This search covers 8 crystals with the wurtzite structure, and the aim is a Young's modulus of 91 GPa within 4 GPa. Candidates are calculated one by one with PET-MAD-S 1.6+D3(BJ) in UPET.

From earlier calculations, the volumes per atom of the candidates are as follows.

| candidate | volume per atom (Å³) |
|---|---|
| CdTe | 34.6 |
| BeTe | 22.3 |
| InAs | 28.0 |
| GaN | 11.3 |
| ZnTe | 28.0 |
| InN | 15.4 |
| InP | 25.4 |
| HgTe | 34.9 |

Guiding the choice is a trend seen in earlier results for crystals with the wurtzite structure, where a larger volume per atom mostly goes with a lower Young's modulus.

The search opens with InP, which gives 77 GPa.

Too low. Next comes BeTe, whose volume per atom is smaller, at 22.3 Å³, and its result is 92 GPa.

This crystal is the one the search was looking for, found after two runs.